Which of 13 point defects in crystals that contain yttrium has a defect formation energy of 8.5 eV within 0.3 eV? Candidates are calculated one after the other with MACE-MPA-0 in MACE.

Values of outward shift of the neighbours for each candidate, from earlier calculations, are listed below.

```
candidate  crystal structure                                      defect  mean outward shift of neighbours (Å)
YSc3Al2N6               P3m1  Sc vacancy (site 2 of 3), cell of 47 atoms                                 0.127
Ba2YCu3O8             P4/mmm  Cu vacancy (6-fold site), cell of 27 atoms                                 0.175
Y3Sc2AlN6               P3m1  Sc vacancy (site 2 of 2), cell of 35 atoms                                 0.186
YSc4N5                  C2/m  Sc vacancy (site 2 of 2), cell of 49 atoms                                 0.183
YAlNi                  P-62m         Ni-on-Al antisite, cell of 27 atoms                                −0.005
YMgAg                  P-62m         Mg-on-Ag antisite, cell of 27 atoms                                 0.090
Y2InCu                P4/mmm         Cu-on-In antisite, cell of 32 atoms                                −0.111
YHfFe4                 F-43m                 Y vacancy, cell of 23 atoms                                −0.088
YGa3Pt                 I-4m2                Pt vacancy, cell of 24 atoms                                −0.228
YTiSi                 P4/nmm                Si vacancy, cell of 23 atoms                                 0.002
LaYP2O8                I-4m2   O vacancy (site 1 of 2), cell of 35 atoms                                −0.128
YScAl2N4                R-3m                Sc vacancy, cell of 31 atoms                                 0.096
LaYSc2O6                  R3  Sc vacancy (site 1 of 2), cell of 29 atoms                                 0.263
```

Earlier results show that defect formation energies of point defects in crystals that contain yttrium mostly rise with their outward shifts of the neighbours. The choice of candidates follows this.

The first candidate is the Cu-on-In antisite in Y2InCu. Its defect formation energy comes out as 0.4 eV. Since the value is below the target, the Sc vacancy in LaYSc2O6 is chosen next for its larger outward shift of the neighbours of 0.263 Å. It yields 9.9 eV. From a straight line through the two most recent results, the target lies at an outward shift of the neighbours of about 0.208 Å. The next run is therefore the Sc vacancy in Y3Sc2AlN6 (outward shift of the neighbours 0.186 Å), giving 8.3 eV. With this result the target of 8.5 eV is met. This is the crystal sought.